Which biaxial strain in the (11-20) plane brings AlSb (wurtzite) to the target density?

At which biaxial strain in the (11-20) plane does the density of AlSb (wurtzite) come to 4.242 g/cm³, within 0.006 g/cm³? We answer this with PBEsol calculations in VASP. The workflow supports runs at -1, -0.5, 0, +0.5 and +1 % and at no other settings.

We start at 0 %, which gives 4.212 g/cm³. With the value too low at this point, the physics helps: stretching a crystal usually lowers its density. Following that, the next setting is -0.5 %, which gave 4.240 g/cm³. This is close enough to the target of 4.242 g/cm³, and the search ends after two runs.